# Finding the pressure at which Mg2Sn (antifluorite) reaches a given volume per atom

The task is to determine at which pressure the volume per atom of Mg2Sn (antifluorite) comes to 23.028 Å³ within 0.100 Å³. Each run is an LDA calculation in CP2K 2026.2. Only the settings 0, 1.5, 3, 4.5 and 6 GPa are open to calculation, so the search proceeds over this list alone.

Starting at 1.5 GPa, we find 24.301 Å³.

So far the value is too high. Since pressure lowers the volume per atom, the next setting should lie on the side that corrects this, and we therefore try 4.5 GPa, which gives 23.051 Å³. Since this is close enough to the target of 23.028 Å³, no further runs are needed.